**Looking through films that contain indium to match a required ionisation energy**

I wanted to find out which of 10 films that contain indium had an ionisation energy of 5.40 eV, within 0.03 eV. The candidates were calculated one at a time with LDA in CP2K 2026.2. All crystals had first been relaxed with PBEsol, and these structures were then used for the calculations.

Before the search, the band gap of each candidate was collected from earlier calculations:

<table>
<tr><th>candidate</th><th>crystal structure</th><th>film</th><th>band gap (eV)</th></tr>
<tr><td>ScInO3(100)</td><td>C2/m</td><td>23.0 Å</td><td>1.991</td></tr>
<tr><td>Al2In2AsN3(010)</td><td>Cm</td><td>3.5 Å</td><td>1.869</td></tr>
<tr><td>GaInO3(0001)</td><td>R-3</td><td>4.7 Å</td><td>1.285</td></tr>
<tr><td>Ga5InAs6(010)</td><td>Cm</td><td>6.1 Å</td><td>0.195</td></tr>
<tr><td>Al4InAs2P3(100)</td><td>Imm2</td><td>4.0 Å</td><td>1.776</td></tr>
<tr><td>AlInCu2O4(10-10)</td><td>P-3m1</td><td>5.3 Å</td><td>0.607</td></tr>
<tr><td>InCuSe2(110)</td><td>I-42d</td><td>6.1 Å</td><td>0.638</td></tr>
<tr><td>Y2Sc2InN5(010)</td><td>Immm</td><td>4.7 Å</td><td>0.970</td></tr>
<tr><td>Ga3In2As5(11-20)</td><td>R3m</td><td>4.1 Å</td><td>1.477</td></tr>
<tr><td>Ga2InN3(10-10)</td><td>–</td><td>8 Å, In at the surface</td><td>0.308</td></tr>
</table>

Earlier results showed a trend for films that contain indium: those with a larger band gap mostly had a higher ionisation energy. This guided which candidate was tried. I started with Ga5InAs6(010), which gave 5.09 eV. The value was too low. The next candidate therefore had a larger band gap: AlInCu2O4(10-10), with 0.607 eV, which gave 5.41 eV. This identified the crystal that had been sought, so no more candidates were checked.